Search over thickness of a film with (111) faces for a set density of states near the Fermi level in TiPt3 (Cu3Au type)

Calculations with PBE, run in VASP, are used to find the thickness of a film with (111) faces at which TiPt3 (Cu3Au type) has a density of states near the Fermi level of 0.66 states/eV per atom to within 0.01 states/eV per atom. All structures were relaxed with PBEsol before these calculations. The choice of setting is confined to 6.8, 9, 11.3 and 13.5 Å.

At 11.3 Å, the first result is 0.45 states/eV per atom. This lies below the target, and one point gives no direction. A second run at 6.8 Å returns 0.66 states/eV per atom. That meets the target of 0.66 states/eV per atom within the tolerance, and the search stops after two runs.